## A crystal with a chosen longitudinal speed of sound from among crystals of two elements

Among 12 crystals of two elements, we look for a longitudinal speed of sound of 5.60 km/s, allowing 0.20 km/s. Candidates are calculated one after another with PBEsol in SIESTA. For all candidates, the mean atomic mass is known in advance:

| candidate | structure | mean atomic mass (u) |
|---|---|---|
| YS | rock salt | 60.5 |
| CaO | rock salt | 28.0 |
| HfO2 | Pa-3 | 70.2 |
| Mg2Si | antifluorite | 25.6 |
| SiO2 | P3_221 | 20.0 |
| YZn | CsCl type | 77.1 |
| AgAu3 | Cu3Au type | 174.7 |
| HfO2 | I4_1/amd | 70.2 |
| WP | WC type | 107.4 |
| Nb3Pt | Pm-3n | 118.4 |
| ZnAu3 | R-3m | 164.1 |
| PdS | P4_2/mmc | 69.2 |

Among crystals of two elements, a higher mean atomic mass has mostly gone with a lower longitudinal speed of sound in earlier results. We use this to pick candidates.

Our first calculation, for YS, yields 5.89 km/s. To bring the value down, the search moves to a higher mean atomic mass and takes HfO2 (I4_1/amd) (70.2 u), which gives 5.41 km/s. That matches the target of 5.60 km/s, so this is the crystal sought.